Matching a target maximum atomic spin moment in Sr2MnFeO6 (P4/mmm) by varying the biaxial strain in the (100) plane

The question here is at which biaxial strain in the (100) plane the maximum atomic spin moment of Sr2MnFeO6 (P4/mmm) reaches 2.80 μB, within 0.01 μB. We answer it with PBEsol calculations in Quantum ESPRESSO 7.5. The available settings for this search are -1.6, -0.8, 0, +0.8 and +1.6 %, so the answer has to be taken from these alone.

At 0 %, the starting point, the result is 2.77 μB. That result is too low. To see which direction raises it, a second run is made at +1.6 %, giving 2.82 μB. Drawing a straight line through the two most recent points gives roughly +0.96 % for the target. The closest setting we can use is +0.8 %, and it yields 2.80 μB. This is within the tolerance, and the search ends with three runs in total.